The goal is a crystal with a mean nearest-neighbour distance of 2.5313 Å, within 0.0060 Å, from among 12 crystals of four elements. Each candidate is computed separately using PBE+D3(BJ) in GPAW. The candidates and their known mean atomic masses are listed here.

```
candidate          mean atomic mass (u)
LiBiSCl2 (Cmcm)                   63.78
NbWMo2S8 (Pmm2)                   60.43
W2Mo2Se7S (P3m1)                  95.37
GaIn3Se3S (Cm)                    85.39
PtSnSe2S2 (P3m1)                  89.31
Hf2TaSe3S3 (P3m1)                 96.78
VGaSe2S2 (P-4m2)                  57.12
ZrSnSe3S (P3m1)                   79.82
TiWSe3S (P3m1)                    83.45
VMo2Se3S3 (P3m1)                  63.99
TiMo2Se3S3 (P3m1)                 63.65
TiSnTeS3 (P3m1)                   65.06
```

For crystals of four elements, earlier results indicate that the mean nearest-neighbour distance is mostly larger where the mean atomic mass is higher. This serves as a guide.

The search starts with NbWMo2S8, which gives 2.4091 Å. The value lies below the target. Next comes ZrSnSe3S, which has a higher mean atomic mass, namely 79.82 u, and gives 2.6566 Å. The result exceeds the target. The next candidate should have a lower mean atomic mass, and TiMo2Se3S3, at 63.65 u, is chosen. It yields 2.4476 Å. A value below the target calls for a higher mean atomic mass. The choice is TiSnTeS3, whose mean atomic mass is 65.06 u, and its result is 2.5489 Å. A value above the target calls for a lower mean atomic mass. The choice is LiBiSCl2, whose mean atomic mass is 63.78 u, and its result is 2.5344 Å. This crystal is the one sought, and the search ends.